We want the strain along [1-100] under uniaxial stress at which Pd3P2S8 (P-3m1) has a volume per atom of 22.48 Å³, to within 0.03 Å³. The runs below use PBE+D3(BJ) in GPAW 26.7.0. For this question, the choice is limited to -3, -1.5, 0, +1.5 and +3 %, since those are the only settings at which runs are possible.

The first run, at -1.5 %, gives 22.19 Å³. At this point the result is too low. It is known that stretching a crystal usually gives it more volume. Following that, the next run uses +1.5 %, and the value there is 22.48 Å³. This falls inside the tolerance, so no further runs are needed. In total the search took two runs.